To find which of 13 films with (11-20) faces reaches an electron affinity of 3.50 eV (within 0.04 eV), candidates were run one by one with revPBE+D3(BJ) in VASP. The crystal structures had been relaxed with PBE before these calculations. Earlier calculations give the band gap for every candidate, as listed below.

| candidate | crystal structure | film | band gap (eV) |
|---|---|---|---|
| AlBAs2(11-20) | R3m | 9.3 Å | 0.46 |
| CaAl2Ge2(11-20) | P-3m1 | 4.2 Å | 0.79 |
| AlGaCu2O4(11-20) | P-3m1 | 7.4 Å | 0.91 |
| In2SbP(11-20) | R3m | 8.9 Å | 0.91 |
| Cd2SeS(11-20) | P3m1 | 4.3 Å | 2.32 |
| Ge3Sn(11-20) | R3m | 8.5 Å, H-capped | 0.72 |
| AlGaInAs3(11-20) | P3m1 | 6.3 Å | 0.49 |
| MgCdSeS(11-20) | R3m | 8.4 Å | 2.27 |
| GaIn2SbAs2(11-20) | P3m1 | 4.4 Å | 1.35 |
| AlInAs2(11-20) | R3m | 8.4 Å | 1.29 |
| MgZnSeS(11-20) | P3m1 | 12.1 Å | 2.46 |
| GaAlAs2(11-20) | R3m | 12.2 Å | 1.04 |
| Zn2SeS(11-20) | R3m | 7.9 Å | 2.22 |

For films with (11-20) faces, earlier results link a larger band gap to a smaller electron affinity in most cases. The choice of candidates follows that trend. The first candidate is GaAlAs2(11-20), and its electron affinity comes out as 4.00 eV. The value is above target. A larger band gap should help, so Zn2SeS(11-20) (band gap 2.22 eV) was run next and gives 3.60 eV. Next, MgZnSeS(11-20), picked for its larger band gap of 2.46 eV because the last value was too high. It returns 3.49 eV. Target of 3.50 eV met. This crystal is the one the search was after.